### Finding the biaxial strain in the (0001) plane at which WMoSe2S2 (P3m1) reaches a given volume per atom

The target is a volume per atom of 17.59 Å³ for WMoSe2S2 (P3m1), within 0.08 Å³, and the setting to find is the biaxial strain in the (0001) plane. The runs used GFN1-xTB in tblite 0.8.0. Settings other than -2.4, -1.2, 0, +1.2 and +2.4 % cannot be run.

Starting at 0 % gives 18.31 Å³.

The value so far is too high. Since stretching a crystal usually gives it more volume, the next run was −2.4 %, which gave 17.56 Å³. That is within the tolerance of the target, so the search ends here.